Searching crystals of space group P-43m for a target volume per atom

The question here is which of 9 crystals of space group P-43m has a volume per atom of 18.3 Å³, within 0.5 Å³, with the volume per atom calculated for one candidate at a time at the PBE level in the unnamed plane-wave code. Listed below is the known mean atomic mass of each candidate crystal.

\begin{tabular}{lr}
\hline
candidate & mean atomic mass (u) \\
\hline
AlH5 & 5.3 \\
Zn4S & 58.7 \\
AlPd4 & 90.5 \\
Ga4As3P & 66.8 \\
Zn3CdTe4 & 102.4 \\
Be4Se3 & 39.0 \\
Zn4SO3 & 42.7 \\
MgZn3O4 & 35.6 \\
Hf3TiO8 & 59.3 \\
\hline
\end{tabular}

Earlier results for crystals of space group P-43m point to a common trend: where the mean atomic mass is higher, the volume per atom is mostly larger as well. This relation guided the choice of candidates.

The first candidate is MgZn3O4, whose volume per atom comes out as 12.3 Å³. Because the last value is too low, Hf3TiO8 is chosen next for its higher mean atomic mass of 59.3 u, yielding 11.0 Å³. The result for Hf3TiO8 has moved away from the target, contrary to the rule of thumb, so the mean atomic mass is evidently not all that matters. As the result falls short of the target, the search turns to a crystal with a higher mean atomic mass, namely AlPd4 (90.5 u), and obtains 18.0 Å³. The crystal thus satisfies the requirement, and the search concluded after three runs.